Setting the density of HfWSiC (R3m) by varying the biaxial strain in the (0001) plane

At which biaxial strain in the (0001) plane does the density of HfWSiC (R3m) reach 12.067 g/cm³, within 0.020 g/cm³? Runs with PET-MAD-S 1.6 in UPET answer this. Runs are restricted to -1.6, -0.8, 0, +0.8 and +1.6 %, and the search is confined to these settings.

The search begins at 0 %, with a result of 11.909 g/cm³.

It is known that stretching a crystal usually lowers its density. Because the current value is too low, the next run used -1.6 % and obtained 12.139 g/cm³.

Drawing a straight line through the last two results puts the target near -1.10 %. The run at -0.8 %, the nearest setting, gives 12.026 g/cm³.

The search ends without a match. The target of 12.067 g/cm³ lies between the results for -1.6 % and -0.8 %, which are adjacent settings, yet both miss the tolerance. Of the two, -0.8 % comes closest with 12.026 g/cm³. Linear interpolation puts the target near -1.09 %.